We search 11 crystals of three elements for an effective hole mass of 4.69 mₑ, within 0.10 mₑ. Each candidate needs its own calculation. These use MS2 in GPAW 26.7.0. These calculations start from structures relaxed with r2SCAN.

Earlier calculations give the band gap of every candidate. These values are listed below.

| candidate | band gap (eV) |
|---|---|
| ZrGeO4 (I-4m2) | 3.32 |
| Al2TeSe4 (I4/m) | 1.76 |
| HfSiO4 (P-4m2) | 2.83 |
| LiGaSe2 (I-42d) | 2.69 |
| VBO4 (I-4) | 3.22 |
| CdSnTe2 (R3m) | 0.66 |
| Al4AsP3 (Pm) | 2.16 |
| YTaO4 (P-4m2) | 2.62 |
| HfSnO4 (P-4m2) | 2.24 |
| ScTaO4 (P-4m2) | 2.80 |
| Ga3AlN4 (Cm) | 2.57 |

The choice is guided by earlier results for crystals of three elements. In those, the band gap and the effective hole mass mostly increase together. A larger band gap therefore points to a larger effective hole mass.

LiGaSe2 is calculated first. Its effective hole mass is 0.49 mₑ. This is too low. So we pick a crystal with a larger band gap: ZrGeO4, with 3.32 eV. It gives 4.74 mₑ. The tolerance is met. We have found the crystal we were looking for.